Sought is the strain along [0001] under uniaxial stress that brings the mean nearest-neighbour distance of AlInAs2 (P3m1) to 2.5302 Å, to within 0.0010 Å, as calculated with PET-OMAD-S in UPET. The setting must be one of 0, +1.2, +2.4 and +3.6 %, as no other runs are possible.

Starting at 0 %, the result is 2.5121 Å. The value so far is too low. Since stretching a crystal usually moves its atoms apart, the next setting is +2.4 %, which gives 2.5303 Å. Since this lies within the tolerance of the target value, no further runs are needed. By interpolation, the setting for exactly 2.5302 Å is about +2.39 %.